This experiment searches 9 crystals that contain silicon for a density of 5.638 g/cm³, with a tolerance of 0.200 g/cm³. The density of each candidate is obtained separately with PET-OMat-S in UPET.

Already available for all candidates is the mean atomic mass, tabulated below.

```
candidate    structure  mean atomic mass (u)
TiVSiGe           Pmmn                 49.88
ZrCo6Si3Ge3      P-6m2                 57.46
HfTiTa2Si4        Pmmm                 87.57
ZrSi5Ge3C3          Pm                 40.46
ZnCu2SiTe4       I-42m                 91.37
TiSi3SnC3         P3m1                 35.86
Sc2Co2SiSn        Fmm2                 59.10
Ta6VSiC4         P-6m2                101.06
HfSiGeO6            P2                 41.69
```

Earlier results for crystals that contain silicon show that those with a higher mean atomic mass mostly have a higher density. This guides the choice of candidates.

Candidate 1: ZrSi5Ge3C3. Result: 4.283 g/cm³. Below target. Next: TiVSiGe, higher mean atomic mass (49.88 u). Result: 5.667 g/cm³. This crystal meets the target of 5.638 g/cm³, which concludes the search after two runs.